**Finding the pressure that gives BaCaTi2O6 (Pm) a chosen lattice parameter a**

The question now is at which pressure the lattice parameter a of BaCaTi2O6 (Pm) reaches 3.8918 Å, to within 0.0040 Å. I answer it with PET-OMat-S calculations in UPET 0.3.1. My calculations are limited to the following settings: 0, 4, 8 and 12 GPa.

To start, I take 12 GPa and get 3.8622 Å. I have a value that is too low. Because pressure usually shortens the lattice parameters, the next setting to try is 4 GPa, and it yields 3.9027 Å. From a straight line through the two latest points I estimate about 6.2 GPa. So I run at 8 GPa, the nearest setting available, and find 3.8823 Å. The search stops here without success. The results for 4 GPa and 8 GPa enclose 3.8918 Å, but both fall outside the tolerance. Of the two, 8 GPa comes closest with 3.8823 Å. A linear estimate between them gives about 6.1 GPa.